**Which of the crystals that contain magnesium reaches the wanted formation energy**

Target: a formation energy of -0.86 eV/atom ± 0.10 eV/atom, among 10 crystals that contain magnesium. Each formation energy is calculated individually with PBEsol in VASP.

Previous calculations provide the volume per atom of every candidate, as listed below.

| candidate | structure | volume per atom (Å³) |
|---|---|---|
| MgPbTeSe | P3m1 | 34.25 |
| Ca2Mg2OF6 | Pmmn | 12.34 |
| MgCoO2 | R-3m | 9.15 |
| Mg5Cd3S8 | P3m1 | 23.38 |
| BaMgHfTiO6 | Pmmm | 12.77 |
| Mg4SiGe | R-3m | 21.25 |
| MgNb2O6 | P4_2/mnm | 11.34 |
| Mg4ScAlO7 | P6_3/mmc | 11.29 |
| Li4Mg2SiSn | Cmm2 | 17.30 |
| Mg2ZrGeO6 | Pmm2 | 12.65 |

In earlier results for crystals that contain magnesium, the formation energy is mostly higher where the volume per atom is larger. The search relies on this within these crystals. We start with Ca2Mg2OF6. Its formation energy comes out as -3.53 eV/atom. The result is below the target. We move to a larger volume per atom and try MgPbTeSe (34.25 Å³), which gives -0.59 eV/atom. Since the value is too high, we choose Mg5Cd3S8, whose volume per atom is smaller at 23.38 Å³. The result is -1.11 eV/atom. No untried candidate has a volume per atom between 23.38 Å³ and 34.25 Å³, which is where the results and the search rule place the wanted crystal. The search therefore stops after three runs. Of all results, the one for Mg5Cd3S8 came closest, at -1.11 eV/atom.